The biaxial strain in the (0001) plane at which the in-plane stress of VN (NiAs type) equals 1.597 GPa, to within 0.300 GPa, is found by calculations in tblite with GFN1-xTB. The calculations are restricted to the settings -1, -0.5, +0.5 and +1 %.

A first calculation at -1 % returns -3.422 GPa. The current result is too low. It is known that more stretching needs more tensile stress. The search therefore moves to +0.5 %, which yields 1.683 GPa. This meets the target 1.597 GPa within the tolerance. The search ends, having taken two runs.